A crystal with a chosen shear modulus, picked from crystals that contain tin

Target: a shear modulus of 40.8 GPa, within 1.0 GPa. Candidates: 9 crystals that contain tin. Each is calculated in turn with PET-OMat-S in UPET. The table below gives the volume per atom of every candidate. These values come from earlier calculations.

| candidate | structure | volume per atom (Å³) |
|---|---|---|
| Co3SiSn3 | Cm | 17.0 |
| GeSn2C | R3m | 22.8 |
| NiAuSn2 | P3m1 | 20.2 |
| Si3GeSn2N8 | Pm | 12.8 |
| CoCu4AgSn2 | R3m | 15.0 |
| SiGeSnN4 | Cm | 10.7 |
| Zn2GeSnAs4 | Ama2 | 25.1 |
| Ga2Ni3Sn2 | C2/m | 16.6 |
| Au4SnPbP4 | Amm2 | 21.4 |

For crystals that contain tin, earlier results indicate that the shear modulus is mostly lower where the volume per atom is larger. The search uses this to decide which candidate to try. The search starts with GeSn2C. The result is 29.9 GPa. Too low, so the search moves to a smaller volume per atom. Au4SnPbP4 has 21.4 Å³ and gives 25.6 GPa. Au4SnPbP4 goes against the rule of thumb. Its result is further from the target. The volume per atom alone does not decide. The search continues. Since the result is too low, we choose NiAuSn2, whose volume per atom of 20.2 Å³ is smaller. The calculation gives 29.7 GPa. By a straight line through the two latest results, the target lies near a volume per atom of 17.0 Å³. Co3SiSn3 is closest among the rest, at 17.0 Å³, and gives 40.6 GPa. This is the one that was looked for, with the target of 40.8 GPa met.